So for BaZnBO3F (P-6), we're looking for the share of Zn replaced by Mg where the band gap comes out at 3.761 eV, within 0.030 eV. The runs are PBE, done in VASP. Runs are possible at 0, 33.3, 66.7 and 100 %. That's the full list.

We start at 66.7 %. That gives 3.948 eV.

The value is too high. To see which way it moves, we need a second run. At 0 % it's 3.605 eV.

A linear estimate from the last two runs says about 30 %. Closest available is 33.3 %. It gives 3.760 eV.

Close enough to 3.761 eV. We can stop.